**Screening crystals that contain yttrium for a chosen value of the effective electron mass**

Which of 10 crystals that contain yttrium has an effective electron mass of 0.363 mₑ, within 0.020 mₑ, is settled here by calculating the candidates one after another with vdW-DF-C09 in SIESTA.

For each candidate, the band gap is already known from earlier calculations and is given in the following table.

```
candidate	structure	band gap (eV)
YAl3P3N	Cm	1.1
YGaO3	cubic perovskite	2.7
YAl3PN3	Cm	1.2
YAl3P4	Cm	1.5
YAl3P2N2	Cm	0.7
YGa5N6	Cm	1.5
LaYScAlO6	R3	4.5
YH2F	P4/mmm	2.4
Y2GaInO6	P-3m1	1.1
Y2ScAlO6	R-3	4.4
```

For crystals that contain yttrium, earlier results indicate that a larger band gap usually comes with a larger effective electron mass. The search uses this as a guide.

For YAl3P3N, the first candidate, the effective electron mass comes out as 0.471 mₑ. Since the value is too high, a crystal with a smaller band gap is chosen next. This is YAl3P2N2, with 0.7 eV, and it gives 0.363 mₑ. Here the tolerance is met, and this crystal is the one that was looked for.